Among 10 crystals that contain tantalum, I look for one with a transverse speed of sound of 3.92 km/s, allowing 0.05 km/s either way. Each candidate is calculated separately with PET-OMat-S in UPET 0.3.1. The table below gives the mean atomic mass of each candidate, which is known in advance.

| candidate | structure | mean atomic mass (u) |
|---|---|---|
| TiTaO4 | Pmmm | 48.8 |
| TaCo5 | C2/m | 79.3 |
| Ta3ZnGa | Cmmm | 135.6 |
| TiTa2Co9 | P4/mmm | 78.3 |
| TiTaWC3 | I4mm | 74.8 |
| TaN | rock salt | 97.5 |
| TaAlPt | half-Heusler | 134.3 |
| TaW2Mo2 | C2/m | 148.1 |
| Ta5WC2N4 | Cm | 97.4 |
| TaNi2PtSi4 | Pm | 75.7 |

I choose the next candidate using a trend from earlier results: in crystals that contain tantalum, a higher mean atomic mass mostly comes with a lower transverse speed of sound.

My first calculation is for Ta3ZnGa, and it gives 2.67 km/s.

Since the value is too low, I choose a crystal with a lower mean atomic mass, namely TiTaWC3 at 74.8 u. Its result is 3.89 km/s.

This crystal meets the requirement, so no further candidates need to be checked.